The question is at which biaxial strain in the (001) plane the volume per atom of GdGa3O6 (Cm) reaches 13.0 Å³, within 0.1 Å³. I approached it with MACE-MPA-0+D3(BJ) calculations in MACE 0.3.16. Runs are possible at 0, +1.2, +2.4 and +3.6 % and at no other settings.

At 0 %, the calculation gives 12.3 Å³. At this point the result is too low. It is known that stretching a crystal usually gives it more volume, so the search moves to +2.4 %. This gives 12.7 Å³.

Drawing a straight line through the two most recent points puts the target near +4.2 %, so the next run is at +3.6 %, the closest setting available, and it yields 12.9 Å³. This lies within the tolerance, so the search ends here.